The question is at which pressure the minimum direct gap of ScAlIn2O6 (R3) equals 3.395 eV, to within 0.030 eV. It is answered by PBEsol calculations carried out in GPAW. Runs are available only at the following settings: 0, 5, 10 and 15 GPa.

Starting at 0 GPa, the result is 2.990 eV. First run: boundary setting, value too low. Consequently only one direction is open. The next run, with 5 GPa, returns 3.162 eV. A straight line through the last two runs reaches the target at about 11.8 GPa. The nearest available setting is 10 GPa, which gives 3.311 eV. Assuming a linear dependence between the last two runs gives 12.8 GPa. The closest setting available, 15 GPa, yields 3.440 eV. 10 GPa and 15 GPa are neighbouring settings, and the target of 3.395 eV lies between their results. Neither result is within the tolerance. The closer one is obtained with 15 GPa: 3.440 eV. Linear interpolation between the two results reaches the target at about 13.3 GPa.